**Adjustment of biaxial strain in the (010) plane to reach a set volume per atom for Hf2TiWO8 (C2/m)**

Calculations with PET-MAD-S 1.6 in UPET were used to find at which biaxial strain in the (010) plane the volume per atom of Hf2TiWO8 (C2/m) came to 11.962 Å³, within 0.010 Å³. Only the settings -0.8, 0, +0.8 and +1.6 % were open to calculation.

At 0 %, the starting point, the result was 11.759 Å³. The value so far was too low. Since stretching a crystal usually gives it more volume, the next run used +0.8 %, which gave 11.854 Å³.

From the last two runs, a linear estimate placed the target at roughly +1.71 %. The nearest setting available was +1.6 %, which gave 11.960 Å³. This was within the tolerance, and the search ended.